**Screening films with (110) faces for a target ionisation energy**

Target: an ionisation energy of 4.6 eV, within 0.1 eV. Candidates: 14 films with (110) faces. Method: HSE06@PBE in GPAW 26.7.0, one candidate at a time. Before these calculations, all structures had been relaxed with PBEsol. Earlier calculations give the band gap of every candidate. The values are listed below.

```
candidate       crystal structure                     film  band gap (eV)
AlP(110)              zinc blende                   15.5 Å            1.9
In5Sb2P3(110)                   –  10 Å, Sb at the surface            0.8
LiCl(110)               rock salt                    5.4 Å            5.9
LuNbO4(110)              I4_1/amd                    5.0 Å            5.5
Cs2RbI3(110)               I4/mmm                    3.8 Å            4.7
NaLaS2(110)              I4_1/amd                    8.1 Å            3.6
GaAs(110)             zinc blende                    4.0 Å            2.2
Cs2SnCl6(110)               Fm-3m                   11.0 Å            4.1
ZnSe(110)             zinc blende                   11.9 Å            2.7
Si(110)                   diamond         15.4 Å, H-capped            1.5
AlGa2Sb3(110)              C222_1                   11.6 Å            0.9
CsSrCl3(110)                 Cmcm                    4.1 Å            5.5
Pb5Te2Se3(110)               C2/m                    8.3 Å            1.4
MgS(110)                rock salt                    9.2 Å            2.5
```

The search relies on a rule for films with (110) faces. From earlier results, those with a larger band gap mostly show a higher ionisation energy.

The first candidate is NaLaS2(110). Its ionisation energy comes out as 5.3 eV.

This is too high. So a crystal with a smaller band gap is next: ZnSe(110), with 2.7 eV. It gives 6.3 eV.

The result for ZnSe(110) moved away from the target, against the rule of thumb. So band gap is not all that counts. The search goes on. A crystal with a smaller band gap is needed because the last value is too high. The choice falls on In5Sb2P3(110) (band gap 0.8 eV), which gives 4.5 eV.

This is the crystal the search looked for.